In this exercise we search among 13 crystals of space group Pmmm for one whose maximum zone-centre phonon frequency without LO shift is 155 cm⁻¹ within 20 cm⁻¹. Each candidate is calculated in turn with PET-OMAD-S in UPET. From earlier calculations we have the bulk modulus for each candidate. These values are shown below.

| candidate | bulk modulus (GPa) |
|---|---|
| ZrWSi2 | 168.2 |
| TiTaRe2 | 247.8 |
| Hf2SiGe | 124.1 |
| ZrVSi2 | 140.8 |
| Pb4Se3S | 48.8 |
| ZrMoSi2 | 160.8 |
| ScTaB4 | 222.3 |
| Hf3Ti5N8 | 260.5 |
| Ta2AlCu | 166.9 |
| ZnGaCu | 89.0 |
| TiTaAl2 | 128.1 |
| NbPtSi2 | 199.6 |
| In3Ag12Au | 103.3 |

For crystals of space group Pmmm, earlier results indicate that bulk modulus and maximum zone-centre phonon frequency without LO shift mostly rise together: those with a higher bulk modulus tend to have a higher maximum zone-centre phonon frequency without LO shift. We let this steer the search. The first candidate is Hf3Ti5N8, and its maximum zone-centre phonon frequency without LO shift comes out as 664 cm⁻¹. We are above the target and therefore move to a lower bulk modulus. For In3Ag12Au, at 103.3 GPa, we find 161 cm⁻¹. So the answer is In3Ag12Au, with 161 cm⁻¹, found after two runs.